The target is a volume per atom of 23.67 Å³ for NbPtTe2Se2 (P2/m), within 0.05 Å³. I varied the pressure and calculated each setting with PBE+D3(BJ) in VASP 6.6.1. The runs are limited to 0, 0.5, 1 and 2 GPa.

At 0 GPa, the first result is 23.94 Å³. Right now the value is too high. Since pressure lowers the volume per atom, I moved to 1 GPa. The value there is 23.40 Å³. A linear estimate through the last two runs points to about 0.50 GPa. 0.5 GPa is the nearest setting available, and it gives 23.65 Å³. This one is within the tolerance. The search is finished.